Matching a desired mean nearest-neighbour distance within a set of crystals of two elements

The question here is which of 14 crystals of two elements has a mean nearest-neighbour distance of 2.51 Å, to within 0.04 Å. I calculated the mean nearest-neighbour distance of the candidates one after another with rev-vdW-DF2, using CP2K 2026.2. The following table lists the mean atomic mass, already known for every candidate.

| candidate | structure | mean atomic mass (u) |
|---|---|---|
| PdSe2 | Pbca | 88 |
| WSe2 | CdI2 type | 114 |
| WBi2 | I4/mcm | 201 |
| PtPb | NiAs type | 201 |
| WN | wurtzite | 99 |
| Si5C3 | Pm | 22 |
| PdSn | Pnma | 113 |
| Bi8S9 | R-3m | 115 |
| YAl2 | cubic Laves | 48 |
| NbW2 | CdI2 type | 154 |
| ZnS | P6_222 | 49 |
| NbO2 | CdI2 type | 42 |
| AuPd | R-3m | 152 |
| ZrPd3 | Cu3Au type | 103 |

For crystals of two elements, previous results indicate that the mean nearest-neighbour distance is mostly larger when the mean atomic mass is higher. This guided my selection.

I started the search with PdSn, whose mean nearest-neighbour distance came out as 2.71 Å. This is too high, so I turned to a crystal with a lower mean atomic mass: PdSe2, whose mean atomic mass is 88 u. It gave 2.53 Å. This crystal is therefore the one I was looking for.